This memo tracks a search over 8 crystals of space group P2_1 that contain nitrogen. Target formation energy: 0.40 eV/atom, within 0.06 eV/atom. Runs use r2SCAN in VASP 6.6.1, one crystal at a time. The candidates and their volume per atom, as found in earlier calculations, are as follows.

\begin{tabular}{lr}
\hline
candidate & volume per atom (Å³) \\
\hline
Ge2PN3 & 12.22 \\
SiGeN2O & 12.83 \\
Mg2SiGeN4 & 11.13 \\
Pt2AsN3 & 12.74 \\
Sn2PN3 & 13.47 \\
Zn3MoN4 & 12.45 \\
Pt2BiN3 & 15.48 \\
Pt2SbN3 & 14.84 \\
\hline
\end{tabular}

The choice follows a trend seen in earlier results. For crystals of space group P2_1 that contain nitrogen, those with a larger volume per atom mostly have a higher formation energy.

1. We start with Ge2PN3. Result: 0.29 eV/atom.
2. Too low, so we look for a larger volume per atom. Zn3MoN4 has 12.45 Å³. It gives -0.24 eV/atom.
3. For Zn3MoN4 the result moved away from the target. The volume per atom is a rough guide only. We continue. Since the result falls short of the target, the next candidate should have a larger volume per atom. Sn2PN3 is chosen (13.47 Å³), and 0.36 eV/atom is obtained.

This is the crystal in question, and the search is done.